We need the biaxial strain in the (11-20) plane that brings the band gap of LiO (P6_3/mmc) to 5.479 eV, within 0.010 eV. Runs are made with HISS in the unnamed plane-wave code. Geometry relaxation was done with a different method, r2SCAN, before these calculations. The calculations cover -1, 0, +1 and +2 %. No other settings are available.

First run, at +1 %: 5.550 eV. That is too high. One run does not show which way to go, so a second run is made at 0 %. It gives 5.631 eV. By a straight line through the last two results, the target lies at about +1.9 %. Closest setting: +2 %. It gives 5.472 eV. The target was 5.479 eV. This result is within the tolerance, so the search stops.

The runs above are summarized in the table below, oldest first.

```
strain (%)  band gap (eV)
1                   5.550
0                   5.631
2                   5.472
```